Which of the 12 crystals of space group R-3m has a longitudinal speed of sound of 4.075 km/s, give or take 0.200 km/s? I checked one candidate at a time with PET-OMat-S calculations in UPET 0.3.1. Here are the known values of the mean atomic mass for all the candidates.

<table>
<tr><th>candidate</th><th>mean atomic mass (u)</th></tr>
<tr><td>K4CuAs2</td><td>52.8</td></tr>
<tr><td>LiVTe2</td><td>78.3</td></tr>
<tr><td>CoIrSi4</td><td>60.6</td></tr>
<tr><td>Zr2Nb2MoC5</td><td>52.4</td></tr>
<tr><td>ScTlS2</td><td>78.4</td></tr>
<tr><td>Al2TeS</td><td>53.4</td></tr>
<tr><td>Sc4InN5</td><td>36.5</td></tr>
<tr><td>HfNiSi4</td><td>58.3</td></tr>
<tr><td>Y2ScInN4</td><td>49.2</td></tr>
<tr><td>Ti2PN</td><td>35.2</td></tr>
<tr><td>Ir3Ru4</td><td>140.1</td></tr>
<tr><td>Ir4SiGe</td><td>144.9</td></tr>
</table>

Among crystals of space group R-3m, a higher mean atomic mass has mostly gone with a lower longitudinal speed of sound in earlier results. That steered which candidate I picked next.

1. I started with Ti2PN, which gave 8.373 km/s.
2. To bring the value down, I chose Ir4SiGe, with a higher mean atomic mass of 144.9 u, and it gave 4.256 km/s.

This one fits, and the search ended after two runs.